## How to screen gallium-doped crystals for a target substitution energy

Using PBE in Quantum ESPRESSO, we will calculate the substitution energy of 8 gallium-doped crystals one by one until we find one at 4.237 eV, allowing a deviation of 0.100 eV.

The table below collects the distance to the site's neighbours for all candidates, known from earlier calculations.

\begin{tabular}{lrrr}
\hline
candidate & crystal structure & defect & mean distance to neighbours (Å) \\
\hline
ZnHgTeS & Pmm2 & Ga-doped, cell of 32 atoms & 2.528 \\
Sc3TiN4 & Pm-3m & Ga-doped, cell of 32 atoms & 2.260 \\
Ti4Al2CN & P-3m1 & Ga-doped, cell of 32 atoms & 2.942 \\
MgZnO2 & C2/m & Ga-doped, cell of 36 atoms & 2.082 \\
ScN & rock salt & Ga-doped, cell of 32 atoms & 2.244 \\
Ba2SrTi3O9 & P4mm & Ga-doped, cell of 30 atoms & 2.009 \\
SiC & R-3m & Ga-doped, cell of 28 atoms & 2.040 \\
AlRu2Mo & Heusler & Ga-doped, cell of 32 atoms & 2.653 \\
\hline
\end{tabular}

For gallium-doped crystals, earlier results show a common pattern: when the distance to the site's neighbours is larger, the substitution energy is mostly lower. Let's use that to pick candidates. As a first try, Ga-doped Ti4Al2CN gives −0.151 eV. This is too low, so a crystal with a smaller distance to the site's neighbours is taken next: Ga-doped Sc3TiN4, with 2.260 Å. It gives 4.197 eV. That value is close enough to the target of 4.237 eV, and this crystal is the one the search was after. It took two runs.